A screen of crystals that contain tin for a target minimum direct gap

This entry searches 11 crystals that contain tin for a minimum direct gap of 0.40 eV. A deviation of 0.06 eV is accepted. Each candidate is calculated in turn with LDA in PySCF. These calculations start from structures relaxed with rev-vdW-DF2.

The mean atomic mass of each candidate is already known. The table lists it.

| candidate | structure | mean atomic mass (u) |
|---|---|---|
| GeSnBi4Te8 | C2/m | 146.29 |
| SnPb3O4 | Pmm2 | 100.54 |
| Sn5Se6S4 | P-3m1 | 79.71 |
| GeSnBi2Te5 | R3m | 138.59 |
| PbSnS2 | P4mm | 97.51 |
| Ge3SnTeSe3 | Pm | 87.64 |
| GeSnCl4 | C2/m | 55.52 |
| Sn2SeS | P2_1/m | 87.11 |
| Sn2SeS | Pmc2_1 | 87.11 |
| GeSnS2 | Pmc2_1 | 63.86 |
| GeSnTeSe | Pmc2_1 | 99.48 |

Among crystals that contain tin, a higher mean atomic mass mostly goes with a smaller minimum direct gap. This rule comes from earlier results. It is used to pick the next candidate.

The calculation for Sn2SeS (Pmc2_1) comes first. Its minimum direct gap is 0.73 eV. The value is too high. The search moves to a higher mean atomic mass. For SnPb3O4, with 100.54 u, the result is 1.91 eV. The step to SnPb3O4 went the wrong way. The rule of thumb does not always hold. The mean atomic mass is one factor among others. Since the value is too high, the next candidate should have a higher mean atomic mass. I take GeSnBi4Te8 (146.29 u), which yields 0.38 eV. The crystal matches the target within the tolerance. No further candidates are needed.